**Search over pressure for a prescribed lattice parameter b of Si3GeO8 (Fmm2)**

This section describes a search for the pressure at which the calculated lattice parameter b of Si3GeO8 (Fmm2) equals 12.541 Å within 0.020 Å. All runs used PBEsol as implemented in VASP. Runs are available at 0, 3, 6 and 12 GPa and at no other settings.

A calculation at 0 GPa gives a value of 12.781 Å.

Because pressure usually shortens the lattice parameters, a result that is too high points towards 3 GPa. The calculation at that setting gives 12.659 Å.

The last two values, joined by a straight line, point to about 5.9 GPa. Since 6 GPa is the closest available setting, it was used next and gives 12.545 Å.

As this falls within the tolerance, the search stops, having taken three runs in total.